## Adjusting share of Ta replaced by Nb to reach a target lattice parameter c for TaS2 (R3m)

The aim here is to find the share of Ta replaced by Nb for which TaS2 (R3m) has a lattice parameter c of 18.71 Å, to within 0.01 Å. Calculations were carried out with VASP at the optPBE-vdW level. Runs are available at 0, 25, 50, 75 and 100 % and at no other settings.

We began at 0 %, which yields 18.82 Å.

Since the first run was made at an extreme setting and the value obtained was too high, the remaining settings all lie on one side. Of these, 50 % is the next, and it gives 18.75 Å.

A straight line through the last two runs reaches the target at about 79 %. The nearest available setting is 75 %, which gives 18.71 Å.

With the target of 18.71 Å now matched within the tolerance, the search ends after three runs.